On the choice of number of layers that gives GeS (Pnma) a desired electron affinity

We ask what number of layers brings the electron affinity of GeS (Pnma) to 3.857 eV, allowing a deviation of 0.010 eV. The answer is sought through calculations with LDA in VASP. It should be said that the structures were not relaxed in these calculations but had been relaxed beforehand with rev-vdW-DF2. It should be kept in mind that the available settings are restricted to 1, 2, 3 and 4 layers, and no calculation can be performed between or beyond them.

At 2 layers, the starting point, the result is 3.756 eV. The value is below the target, and a single run leaves open which way to go. A further run is therefore made at 3 layers, with the result 3.856 eV. The value is within the tolerance, so the search stops at this point.